This section determines, by LDA calculations in FLEUR, the biaxial strain in the (0001) plane that brings the minimum direct gap of SrSb2O6 (P-31m) to 3.118 eV with a tolerance of 0.020 eV. The crystal structures were relaxed beforehand with PBE, a different method from the one used for the values here. It should be borne in mind that the workflow permits runs at -3.6, -2.4, -1.2 and 0 % alone.

Starting at 0 % yields 2.950 eV. Next is -2.4 %, which gives 3.251 eV. It was chosen because the first run, at an extreme of the range, gave a value below the target, so only one side of the range was left to search.

On a linear estimate from the two most recent runs, the target lies near -1.3 %. A run at -1.2 %, the nearest available setting, gives 3.122 eV. This falls within tolerance, so the search is complete after three runs.